At which pressure does the density of Sb4Te3S3 (C2/m) equal 5.822 g/cm³, within 0.020 g/cm³? Calculations with PET-OMat-S+D3(BJ) in UPET 0.3.1 settle it. Only 0, 1, 2 and 3 GPa can be used. Other settings are not available for runs.

First run: at 0 GPa, the value is 5.662 g/cm³.
So far the result is too low. Since pressure raises the density, the search moves to 1 GPa. That run gives 5.825 g/cm³.
That is close enough to 5.822 g/cm³. No further runs are needed.